**Minimum direct gap of BaSrZr2O6 (Pmm2) as a function of strain along [001] under uniaxial stress**

Which strain along [001] under uniaxial stress gives BaSrZr2O6 (Pmm2) a minimum direct gap of 3.313 eV within 0.020 eV? Calculations with PBEsol in the unnamed plane-wave code answer this. Runs are restricted to -3, -1.5, 0, +1.5 and +3 %, with no intermediate settings possible.

A first calculation at 0 % returns 3.486 eV.
The value is too high, but a single point gives no direction. At -3 % the result is 3.320 eV.
With the result this close to 3.313 eV, within the tolerance, no further runs are needed. The search took two runs.